For Zr3TiO8 (I-42m), the mean nearest-neighbour distance is to be brought to 1.9797 Å, within 0.0010 Å, by varying the biaxial strain in the (001) plane. Calculations with HSE06 in VASP supply the values. No setting other than -0.8, 0, +0.8 and +1.6 % is available for a run.

The search begins at 0 %, which gives 1.9758 Å. It is established that stretching a crystal usually moves its atoms apart. With the value so far too low, the search continues at +0.8 %. The result is 1.9824 Å. No available setting reaches the target of 1.9797 Å within the tolerance. It lies between the results for the neighbouring settings 0 % and +0.8 %. The closer of these is +0.8 %, which gives 1.9824 Å. By linear interpolation, the target would be reached at about +0.47 %.